The maximum gap near the Fermi level of Al3GaIn2Sb6 (Cm) depends on the share of Sb replaced by Te, and r2SCAN runs in VASP 6.6.1 are used to find where it reaches 0.54 eV, within 0.01 eV. The workflow accepts 0, 5.56, 8.33 and 16.67 % as settings and no others.

At 8.33 %, the first run yields 0.66 eV. The result lies above the target. To find the direction, a second run at 0 % is needed, and it gives 0.80 eV.

From the last two runs, a linear estimate places the target at about 15.5 %. At 16.67 %, the nearest setting available, the result is 0.54 eV. This value is close enough to the target, and the search stops here.

The following table records every run in the sequence in which it was carried out.

```
share replaced (%)  max. gap near the Fermi level (eV)
8.33                                              0.66
0                                                 0.80
16.67                                             0.54
```